Target band gap search in crystals that contain oxygen

Using the unnamed code with r2SCAN+D4, candidates from 11 crystals that contain oxygen are calculated one by one until one has a band gap of 5.57 eV within 0.20 eV. Each candidate's mean atomic mass is known in advance and listed below.

\begin{tabular}{lrr}
\hline
candidate & structure & mean atomic mass (u) \\
\hline
HgCr2O4 & spinel & 52.65 \\
BeO & wurtzite & 12.51 \\
Li2O2 & P6\_3/mmc & 11.47 \\
MgV2O6 & C2/m & 24.69 \\
Al2O3 & C2/m & 20.39 \\
SiO2 & P4\_12\_12 & 20.03 \\
SnO & Pmn2\_1 & 67.35 \\
TiO2 & C2/m & 26.62 \\
NaIO3 & Pnma & 39.58 \\
SrMoO4 & I4\_1/a & 41.26 \\
SnO2 & P4\_2/mnm & 50.24 \\
\hline
\end{tabular}

Guiding the choice is a trend from earlier results for crystals that contain oxygen: those with a higher mean atomic mass mostly have a smaller band gap.

Starting with MgV2O6 gives 2.98 eV. Since the result falls short of the target, BeO follows, with a lower mean atomic mass of 12.51 u, and yields 8.64 eV. Drawing a straight line through the last two points suggests a mean atomic mass of roughly 19.12 u, so SiO2 (20.03 u) is next. It gives 6.43 eV. From the last two results, a straight line points to a mean atomic mass near 22.96 u. Running Al2O3, at 20.39 u, gives 5.62 eV. This crystal is the one sought, matching 5.57 eV. The search ends after four runs.